At what biaxial strain in the (0001) plane does the volume per atom of FeH2O2 (P-3m1) come to 8.191 Å³, within 0.010 Å³? Calculations with r2SCAN+rVV10 in VASP answer this. The computed data cover only the settings -0.8, 0, +0.8 and +1.6 %.

The search starts at 0 %, with 8.025 Å³. The result is too low, and because stretching a crystal usually gives it more volume, the correction points toward +0.8 %. The run there gives 8.103 Å³. A straight line through the last two runs reaches the target at about +1.70 %, and the nearest available setting, +1.6 %, gives 8.187 Å³. This meets the target within the tolerance and concludes the search.